**A search among films with (11-20) faces that contain sulfur for a crystal with a given electron affinity**

The electron affinity of 8 films with (11-20) faces that contain sulfur is to be calculated with AM05 in SIESTA 5.4.2, one candidate at a time, until one meets 3.3 eV within 0.1 eV.

The table below gives the band gap of each candidate, taken from earlier calculations.

```json
[
  {"candidate": "ZnHgS2(11-20)", "crystal structure": "R3m", "film": "5.9 Å", "band gap (eV)": 1.9},
  {"candidate": "Hg2TeS(11-20)", "crystal structure": "R3m", "film": "6.6 Å", "band gap (eV)": 1.2},
  {"candidate": "Cd3Hg3Te2S4(11-20)", "crystal structure": "–", "film": "7 Å, S at the surface", "band gap (eV)": 0.8},
  {"candidate": "ZnCd2SeS2(11-20)", "crystal structure": "P3m1", "film": "4.1 Å", "band gap (eV)": 2.5},
  {"candidate": "NaBiSeS(11-20)", "crystal structure": "R3m", "film": "6.1 Å", "band gap (eV)": 0.7},
  {"candidate": "Cd2SeS(11-20)", "crystal structure": "P3m1", "film": "6.3 Å", "band gap (eV)": 2.1},
  {"candidate": "KYS2(11-20)", "crystal structure": "R-3m", "film": "4.0 Å", "band gap (eV)": 3.2},
  {"candidate": "Zn3Cd2S5(11-20)", "crystal structure": "R3m", "film": "3.9 Å", "band gap (eV)": 2.9}
]
```

Earlier results for films with (11-20) faces that contain sulfur show that those with a larger band gap mostly have a smaller electron affinity, and this guided the choice of candidates.

For the first candidate, NaBiSeS(11-20), the calculation gives 3.7 eV. This is too high, so a crystal with a larger band gap comes next: Hg2TeS(11-20), whose band gap is 1.2 eV. It gives 3.9 eV. The result for Hg2TeS(11-20) moved away from the target, against the rule of thumb, so the band gap is not all that counts. The search continues. Since the result lies above the target, we turn to a crystal with a larger band gap, namely Cd2SeS(11-20) (2.1 eV), which yields 3.9 eV. The value exceeds the target, so the next candidate has a larger band gap. This is ZnCd2SeS2(11-20), with 2.5 eV, and it gives 3.3 eV. The search ends with ZnCd2SeS2(11-20), whose result of 3.3 eV meets the target of 3.3 eV, after four runs.